To locate the biaxial strain in the (100) plane giving a mean nearest-neighbour distance of 2.9508 Å (within 0.0006 Å) for In4Au (C2/m), a series of PET-OMAD-S calculations was run in UPET. The grid of settings comprised -1, 0, +1 and +2 % only.

A first calculation was made at 0 % and gave 2.9427 Å. The value obtained so far was too low. Since stretching a crystal usually moves its atoms apart, the next run used +1 %, which gave 2.9497 Å. The change was in the right direction but insufficient. Continuing to +2 % gave 2.9512 Å. This agreed with the target of 2.9508 Å within the tolerance, and no more runs were needed after three runs.